Using PBE in VASP, we look for a crystal with an effective electron mass of 0.695 mₑ, within 0.020 mₑ, among 12 crystals of four elements. The candidates are calculated one by one. The structures used here come from an earlier relaxation with PBEsol.

From earlier calculations we already know the minimum direct gap of every candidate. Here they are:

\begin{tabular}{lrr}
\hline
candidate & structure & minimum direct gap (eV) \\
\hline
SiGe2PbO8 & Cmm2 & 0.81 \\
KLiTa2O6 & R32 & 2.62 \\
Mg2ZnCdO4 & R-3m & 1.83 \\
HgPbSeS & P3m1 & 0.80 \\
HfSnPb2O6 & P4/mmm & 2.52 \\
Al2Ga3Sb3P2 & Imm2 & 0.39 \\
KLaC2O6 & Pmn2\_1 & 3.95 \\
ZnCdSi2O6 & R3 & 3.24 \\
Zr2HfSiO8 & Pm & 2.83 \\
MgZn2CdO4 & Amm2 & 0.76 \\
InNi2AsO6 & R3 & 0.44 \\
BaCaMg4Bi4 & P2/m & 0.45 \\
\hline
\end{tabular}

Earlier results for crystals of four elements show that those with a larger minimum direct gap mostly have a larger effective electron mass. We use this to guide the choice.

The first candidate is Mg2ZnCdO4, and its effective electron mass comes out as 0.257 mₑ. The result is below the target. We therefore pick a crystal with a larger minimum direct gap, Zr2HfSiO8 (2.83 eV), and get 0.706 mₑ. We are within the tolerance now, so the search stops here with this crystal after two runs.